Which of 12 crystals of four elements has a minimum direct gap of 0.6 eV, within 0.1 eV? The minimum direct gap is calculated with HSE06 in VASP 6.6.1, one candidate at a time. Before the property calculations, each structure was relaxed with r2SCAN+rVV10. Already available is the mean atomic mass of every candidate, as shown below.

```
candidate     structure  mean atomic mass (u)
Ca2GeSnF8          P4mm                 35.29
CuAgC4N6           Amm2                 25.29
ZnCdPb2O4          P4mm                 82.02
Zn2CdSn3O6         P4mm                 57.94
TaSn2BiO6          Pmm2                 72.33
ScGe2BiSe5          R3m                 88.23
SnBiSbTe4          R-3m                137.12
MgCdPb2O4          P4mm                 76.89
MgCdSn2O4          P4mm                 54.77
Sc6Sn3Te11Se         Cm                100.40
HfSn2Se3S3           Cm                 83.22
BaSnBr2O2          P4mm                 74.64
```

Within crystals of four elements, earlier results link a higher mean atomic mass to a smaller minimum direct gap in most cases. Candidates are chosen with this in mind.

1. The first candidate is Zn2CdSn3O6, with a minimum direct gap of 1.7 eV.
2. That is too high, so a crystal with a higher mean atomic mass comes next: HfSn2Se3S3, with a mean atomic mass of 83.22 u. It gives 1.6 eV.
3. To bring the value down, Sc6Sn3Te11Se is chosen for its higher mean atomic mass of 100.40 u. It yields 1.1 eV.
4. Too high. Next is SnBiSbTe4, whose mean atomic mass is higher at 137.12 u. Result: 0.6 eV.

This crystal meets the target of 0.6 eV, and the search stops here.